Effect of uniaxial strain along x on the pressure of GaAs (rock salt)

At which uniaxial strain along x does the pressure of GaAs (rock salt) equal 1.1 GPa, within 0.1 GPa? The question is answered by r2SCAN calculations in the unnamed plane-wave code. No settings other than -1.26, +0.74, +1.01 and +1.1 % are accessible to calculation.

At +1.01 %, the first run yields -0.8 GPa. At this stage the result was too low. It is known that stretching a crystal lowers the pressure in it. Accordingly, the search moved to -1.26 %, where the calculated value was 1.1 GPa. This result lies within the tolerance, and the search ended.